### Lattice parameter c of VO2 (P4_2/mnm) as a function of pressure

Calculations with r2SCAN in VASP 6.6.1 were used to determine the pressure at which the lattice parameter c of VO2 (P4_2/mnm) reaches 2.7566 Å, within 0.0020 Å. No settings other than 0, 2.5, 5 and 10 GPa were considered in the calculations.

A first run is made at 0 GPa. It gives 2.7734 Å. The next run used 2.5 GPa, which gave 2.7653 Å. This setting was chosen on the side indicated by physics, since pressure usually shortens the lattice parameters and the preceding value was too high. The target is estimated at about 5.2 GPa by a straight line through the two latest runs. The nearest setting that can be used is 5 GPa, and it gives 2.7568 Å. This value lies within the tolerance, so the search was concluded after three runs.